For SrS (rock salt), the strain along [001] under uniaxial stress is sought at which the volume per atom comes to 26.892 Å³ (within 0.020 Å³). Calculations with PBEsol in VASP 6.6.1 were used for this. Apart from -1, -0.5, 0, +0.5 and +1 %, no settings are accessible to the runs.

At 0 %, a value of 26.684 Å³ is obtained.

The value so far is too low. Since stretching a crystal usually gives it more volume, the next run uses +0.5 %, which gives 26.782 Å³.

A linear estimate from the last two runs puts the target at about +1.06 %. The closest setting available, +1 %, was used and gives 26.881 Å³.

The target of 26.892 Å³ is thus met within tolerance, and the search stops here.